Target for LuAuGe (P6_3mc): a c-axis Drude plasma energy of 1.34 eV, within 0.01 eV. I change the biaxial strain in the (0001) plane and calculate each setting with PBEsol in the unnamed plane-wave code. The settings open to me are 0, +1.5, +3 and +4.5 %, and nothing else.

Starting at 0 %, I get 1.26 eV. My starting point was already at the end of the range, and the result there was too low. That leaves only one direction to go, so the next run was +3 %, which gave 1.40 eV. By a straight line through the last two results, the target lies at about +1.7 %. I ran the nearest setting, +1.5 %, and got 1.33 eV. That matches 1.34 eV within tolerance. Done.